The task is to locate the biaxial strain in the (0001) plane for which the minimum direct gap of AlSb (wurtzite) equals 0.55 eV, with a tolerance of 0.02 eV. All runs use PBE in GPAW. Calculations are available only at 0, +0.8, +1.6 and +2.4 %, so the question can be answered only for these settings.

A first calculation is made at 0 % and gives 0.96 eV.

Because the opening run at the extreme end of the range already produced a value above the target, the search could move in one direction only. At +0.8 % the result was 0.85 eV.

The last two runs, joined by a straight line, point to roughly +2.98 %. Since +2.4 % is the nearest setting available, it is calculated next and gives 0.56 eV.

With this value inside the tolerance, no further runs are needed.